This section determines the share of Se replaced by S that brings the band gap of WSe2 (single layer) to 2.065 eV within 0.006 eV. The calculations use GFN1-xTB in tblite. Our calculations admit no settings other than 0, 16.7, 50, 83.3 and 100 %.

We begin at 83.3 % and obtain 2.149 eV. We are above the target but cannot yet tell which way to move, so we calculate at 50 % as well. This gives 2.094 eV.

A linear estimate from the last two runs places the target near 32 %. We run at 16.7 %, the closest available setting, and obtain 2.068 eV. After three runs, the setting 16.7 % yields 2.068 eV and so meets the target.